# Worked solution: matching the mean nearest-neighbour distance of Li2TaNbO6 (R-3) by choice of shear strain between [11-20] and [1-100]

The task is to find the shear strain between [11-20] and [1-100] that brings the mean nearest-neighbour distance of Li2TaNbO6 (R-3) to 1.992 Å within 0.001 Å. I use PBE in VASP 6.6.1 for each run. Only the following settings can be computed: 0, +1.5, +3 and +4.5 %.

My first calculation is at 0 %, and the result is 1.998 Å.

Starting from the extreme setting gave a value that is too high, so I move inward to +1.5 %. The result is 1.996 Å.

I draw a straight line through the last two results. It meets the target near +4.5 %, so I run at +4.5 %, the closest setting, and get 1.987 Å.

The straight line through the last two runs crosses the target at about +2.8 %. I therefore calculate at +3 %, the nearest setting, which yields 1.992 Å.

The result lies within the tolerance, and I end the search.